The task was to identify which of 12 zinc-doped crystals has a substitution energy of -1.11 eV within 0.10 eV. The substitution energy was computed successively for individual candidates with PBE in VASP. Earlier calculations provide the change in volume per atom for all candidates, as summarised below.

```
candidate   crystal structure                                                                defect  change in volume (%)
TiTaNbAl9                Fmm2                                            Zn-doped, cell of 36 atoms                 -0.02
MnPd                CsCl type                                            Zn-doped, cell of 32 atoms                 -0.24
Al2CdTe4                  I-4                                            Zn-doped, cell of 35 atoms                 -0.56
Al4CuRh                  I422                                            Zn-doped, cell of 24 atoms                  0.09
LiRhO2                  Fd-3m                                            Zn-doped, cell of 32 atoms                  1.62
CoNi2RuSi8               P2/m                                            Zn-doped, cell of 24 atoms                  2.95
Fe4Co3Ni                Im-3m                                            Zn-doped, cell of 32 atoms                  0.51
AlIn2AsP2                P3m1  Zn-doped, +1.5% biaxial strain in the (0001) plane, cell of 24 atoms                 -0.34
AlNi                CsCl type                                            Zn-doped, cell of 32 atoms                  1.29
CdSiO3                    R32                                            Zn-doped, cell of 40 atoms                 -1.05
Al4As3P                 P-43m                                            Zn-doped, cell of 32 atoms                 -0.08
FeCoNi                   I4mm                                            Zn-doped, cell of 27 atoms                  0.31
```

The choice of candidates was guided by earlier results for zinc-doped crystals, in which a larger change in volume per atom mostly goes with a higher substitution energy. For Zn-doped Al4As3P, the first candidate, the calculation yields 1.25 eV. To lower the result, we selected a crystal with a smaller change in volume per atom: Zn-doped CdSiO3, at -1.05 %. Its calculation yields -1.17 eV. As this value matches the target within the tolerance, the search ends with this crystal, after two runs in total.